### Tuning the mean nearest-neighbour distance of Cd3Pb2SeS4 (Imm2) by biaxial strain in the (001) plane

This section determines, by PBEsol calculations in VASP 6.6.1, the biaxial strain in the (001) plane for which the mean nearest-neighbour distance of Cd3Pb2SeS4 (Imm2) is 2.628 Å, within 0.001 Å. No settings other than -0.75, 0, +0.75 and +1.5 % are accessible to calculation.

Starting at +0.75 %, the calculation gives 2.635 Å. At this stage the result was too high. It is known that stretching a crystal usually moves its atoms apart. Accordingly, the search moved to 0 %, where the calculated value was 2.632 Å. A linear estimate from the last two runs places the target near -1.00 %. The closest available setting is -0.75 %, which gives 2.629 Å. This result lies within the tolerance, and the search ended.